### A crystal with a chosen formation energy among crystals that contain lithium

Which of these 9 crystals that contain lithium comes to a formation energy of −1.1512 eV/atom, within 0.0500 eV/atom? Each is calculated in turn with r2SCAN using VASP 6.6.1. Earlier calculations give the mean nearest-neighbour distance of each candidate:

| candidate | structure | mean nearest-neighbour distance (Å) |
|---|---|---|
| LiAlSe2 | R3m | 2.36 |
| Li2GeTe3 | Imm2 | 2.62 |
| LiIn2F6 | P321 | 2.01 |
| LiAlSi | half-Heusler | 2.56 |
| Li4CdP2 | R-3m | 2.48 |
| LiZnP | half-Heusler | 2.47 |
| Rb2Li2SeS | P2_1/m | 2.81 |
| LiInSe2 | I-42d | 2.57 |
| LiInO2 | P6_3/mmc | 1.88 |

Earlier results for crystals that contain lithium show that those with a larger mean nearest-neighbour distance mostly have a higher formation energy. This guides the choice among the candidates. The first candidate is LiIn2F6, with a formation energy of −2.6693 eV/atom. To raise the result, we choose Li2GeTe3, whose mean nearest-neighbour distance of 2.62 Å is larger. The calculation gives −0.6092 eV/atom. The last two results, joined by a straight line, reach the target at a mean nearest-neighbour distance of about 2.46 Å. Next comes LiZnP, the closest left at 2.47 Å, which gives −0.6670 eV/atom. The result is above the target. We turn to LiAlSe2, whose mean nearest-neighbour distance is smaller at 2.36 Å, and obtain −1.1427 eV/atom. That settles the search: this crystal is the one wanted.